### Choice of pressure for a target lattice parameter a in Sn (Pm-3m)

For Sn (Pm-3m), the lattice parameter a is to be brought to 2.95 Å, within 0.01 Å, by choice of pressure. Each run is a calculation with PET-OMat-S in UPET 0.3.1. Admissible settings: 0, 2, 4 and 8 GPa. No intermediate values can be computed.

Starting at 0 GPa gives 3.09 Å. The last result is too high, and pressure usually shortens the lattice parameters. Accordingly, 4 GPa is tried next. It yields 3.01 Å. A straight line through the last two runs reaches the target at about 7.0 GPa. The nearest available setting is 8 GPa, which gives 2.95 Å. This meets the target 2.95 Å within the tolerance. The search ends, having taken three runs.